Matching a target Debye temperature among crystals that contain germanium

Among 11 crystals that contain germanium, one with a Debye temperature of 173.8 K, within 10.0 K, was sought. Candidates were calculated one after another with PET-OMat-S, using UPET 0.3.1. The volume per atom of each candidate, known from earlier calculations, was as follows.

```
candidate       structure  volume per atom (Å³)
CuAgHgGeSe4          Ama2                 26.01
V2Co4Si3Ge           Amm2                 12.80
TaNb3Ge4Bi2Sb2       I4mm                 20.13
SrEuSi2Ge2           Imm2                 23.45
Si7GeSnC3              Cm                 15.51
Si20Ge2SnPb            P1                 21.88
Zr3HfPt4Ge4         P-43m                 19.83
Si5GeSnC3              Cm                 15.08
Si6Ge3Sn2C             Cm                 21.43
Ba2Zr2Ge3O12          R-3                 12.77
GeSn3C2              P3m1                 20.28
```

Earlier results for crystals that contain germanium showed that those with a larger volume per atom mostly had a lower Debye temperature, and this guided the choice of candidates.

Si5GeSnC3 was calculated first. Its Debye temperature was 523.1 K.

Since the value exceeded the target, the next candidate was CuAgHgGeSe4, with a larger volume per atom of 26.01 Å³. Its result was 162.9 K.

To raise the value, SrEuSi2Ge2 was calculated next, its volume per atom being 23.45 Å³ and thus smaller. The result was 236.5 K.

The search stopped at this point. Its guiding rule, applied to the results obtained so far, pointed to a volume per atom between 23.45 Å³ and 26.01 Å³. No untried candidate had a volume per atom in that interval. The nearest value found was 162.9 K, for CuAgHgGeSe4.